Here we're looking for the pressure that gives SiGeC (Ima2) a lattice parameter a of 2.583 Å, within 0.001 Å. The calculations are done with r2SCAN in GPAW. Keep in mind that the choices are 0, 3, 6 and 9 GPa. We can't do a run at any other setting.

Starting at 6 GPa, we get 2.570 Å.

So far the result is too low. The physics helps here: pressure usually shortens the lattice parameters. Following that, we pick 3 GPa, which comes out at 2.575 Å.

The linear estimate from the last two runs puts the target at about -1.8 GPa. At 0 GPa, the nearest option, we get 2.583 Å.

That's within the tolerance of the target, so we can stop here.